**SiO2 (P3_121): static permittivity against share of Si replaced by Ti**

Problem: find the share of Si replaced by Ti at which the static permittivity of SiO2 (P3_121) reaches 4.57 within 0.20. The static permittivity is calculated with PBE in VASP 6.6.1. Only the settings 0, 33.3, 66.7 and 100 % can be computed.

Run 1: at 66.7 %, result 6.84. This is too high. A single run does not show the direction of change, so a second run is made at 0 %, giving 4.58. With this result the target of 4.57 is reached within the tolerance, and the search stops.